## In search of the right biaxial strain in the plane normal to [111]: the minimum direct gap of BaZrO3 (cubic perovskite)

At which biaxial strain in the plane normal to [111] does the minimum direct gap of BaZrO3 (cubic perovskite) reach 3.32 eV, within 0.01 eV? Calculations with PBE in the unnamed code are used to answer this question. Within this study, a crystal can be computed at -2.5, -1.5, -1, -0.5 and 0 % only.

The first run, at 0 %, gives 3.40 eV. With the extreme setting of the first run giving too high a result, every remaining candidate lay on a single side of it. Of these, -1 % was tried next, and the calculation returned 3.35 eV. A linear estimate from the two most recent results points to roughly -1.60 %. The closest setting that can be used is -1.5 %, and it yields 3.32 eV. This meets the target within the tolerance, and three runs were needed in all.